## Search for the thickness of a film with (010) faces that gives HfTiC (Cmmm) a target density of states near the Fermi level

Sought: the thickness of a film with (010) faces at which the density of states near the Fermi level of HfTiC (Cmmm) reaches 1.125 states/eV per atom, within 0.020 states/eV per atom. This is answered by calculations with PBEsol in CP2K 2026.2. The crystal structures had been relaxed with a different method, r2SCAN, before these calculations. Runs can be performed at the following settings only: 3.8, 7.6, 11.5 and 15.3 Å.

The search begins at 15.3 Å, which gives 0.648 states/eV per atom. The result from the first run, made at one end of the settings, is too low. The search is thus confined to one side, and 11.5 Å follows. The value obtained is 0.687 states/eV per atom. The step went the right way and fell short, so 3.8 Å is tried next. It gives 1.134 states/eV per atom. The target is reached within the tolerance, and the search is stopped.